The aim of this search is the shear strain between [010] and [100] that brings the mean nearest-neighbour distance of Cu3Sn (Pmmn) to 2.605 Å within 0.001 Å. All runs use r2SCAN in the unnamed plane-wave code. For this question I am limited to the settings 0, +1.5, +3 and +4.5 %, and I cannot place runs between them.

At 0 % I get 2.609 Å. Since the first value, taken at one end of the available settings, was too high, the remaining candidates all lie on a single side. Next comes +1.5 %, and it gives 2.606 Å. This is within the tolerance, so I stopped the search after two runs.